**Selecting from crystals that contain magnesium by shear modulus**

Question: which of 10 crystals that contain magnesium has a shear modulus of 107 GPa, within 3 GPa? The shear modulus is calculated one candidate at a time with r2SCAN+D3(BJ)-ATM in the unnamed plane-wave code.

Earlier calculations give the formation energy of each candidate:

```
candidate          formation energy (eV/atom)
MgZnAl4O8 (F-43m)                       -3.11
MgZnSnO4 (Imma)                         -2.08
Mg2Zn3CdO6 (P31m)                       -1.98
Mg2SeS (P-4m2)                          -1.58
Mg3ZnSn2O8 (R-3m)                       -2.30
MgZn3Sn2O8 (R-3m)                       -1.86
MgTe (rock salt)                        -1.00
Mg2SnO4 (spinel)                        -2.52
MgZn2Si3N6 (P31m)                       -0.80
MgZn3Cd2O6 (P31m)                       -1.67
```

In earlier results for crystals that contain magnesium, formation energy and shear modulus mostly move in opposite directions: a higher formation energy goes with a lower shear modulus. The next candidate is chosen on that basis.

1. First candidate: Mg2SeS, shear modulus 19 GPa.
2. The result is too low. Moving to a lower formation energy, MgZnAl4O8 at -3.11 eV/atom gives 109 GPa.

This crystal meets the target within the tolerance. The search stops here.